The electron affinity of P (single layer) is to reach 4.569 eV within 0.005 eV. The strain along a shortest lattice vector under uniaxial stress needed is found by calculations with PBEsol in CP2K 2026.2. Only the settings -0.8, 0, +0.8 and +1.6 % are available for runs.

First run at −0.8 % gives 4.636 eV. The first run used the extreme setting, and its value was too high, so only settings on one side remain. Next is +0.8 %, giving 4.567 eV. The search is complete after two runs, as this result lies within tolerance. Interpolation between runs puts exactly 4.569 eV at about +0.754 %.